Among 11 crystals with the rock-salt structure, we look for one with an elastic constant C12 of 134 GPa, to within 5 GPa. Each candidate is calculated in turn, with MACE-MPA-0 in MACE.

Earlier calculations give us the mean nearest-neighbour distance of every candidate, listed below.

\begin{tabular}{lr}
\hline
candidate & mean nearest-neighbour distance (Å) \\
\hline
InAs & 2.8600 \\
LaP & 3.0287 \\
TiN & 2.1199 \\
AlSe & 2.7277 \\
YSb & 3.1096 \\
BaS & 3.2317 \\
ThS & 2.8619 \\
ScSb & 2.9458 \\
GeSe & 2.8310 \\
AsSe & 2.8010 \\
CuO & 2.1134 \\
\hline
\end{tabular}

The choice is guided by earlier results for crystals with the rock-salt structure, in which those with a larger mean nearest-neighbour distance mostly have a lower elastic constant C12.

1. We begin with ScSb, which gives 23 GPa.
2. Too low, so we move to a smaller mean nearest-neighbour distance and try TiN (2.1199 Å), which gives 92 GPa.
3. Since the result is below the target, we pick CuO, with a smaller mean nearest-neighbour distance of 2.1134 Å. Result: 174 GPa.

Let's close this search. Our rule and the runs so far tell us the right crystal should sit between 2.1134 Å and 2.1199 Å in mean nearest-neighbour distance. There is no remaining candidate in that interval. Of everything we computed, CuO came closest, with 174 GPa.